### Which of the crystals that contain gallium has the wanted effective electron mass?

Here the question was which of 8 crystals that contain gallium reaches an effective electron mass of 0.7 mₑ, to within 0.1 mₑ. The candidates were done one after another with mBJ in VASP 6.6.1. The structures were not relaxed with the same method. That step had been done with r2SCAN beforehand. From earlier calculations, the band gap of each candidate is already known:

| candidate | structure | band gap (eV) |
|---|---|---|
| ScGa5N6 | R3 | 3.394 |
| Al3GaIn2Sb5As | Cm | 0.895 |
| Al3GaCd2S8 | C2 | 3.801 |
| AlGa3Cd2S8 | C2 | 3.630 |
| Al3GaSe6 | Cm | 1.676 |
| Sc2AlGaO6 | P-6m2 | 5.266 |
| GaAg2BiO4 | P-3m1 | 1.633 |
| AlGa10InSb8As4 | P1 | 0.650 |

The choice is guided by earlier results for crystals that contain gallium: in those, a larger band gap mostly came with a larger effective electron mass.

The first candidate is AlGa10InSb8As4, and its effective electron mass comes out at 0.1 mₑ. This is less than the target, which points toward a larger band gap. Al3GaCd2S8, with 3.801 eV, gives 0.3 mₑ. The result is below the target. I therefore moved to a crystal with a larger band gap, namely Sc2AlGaO6 (5.266 eV), which gives 0.7 mₑ. This crystal is the answer, since its result is within the tolerance of the target.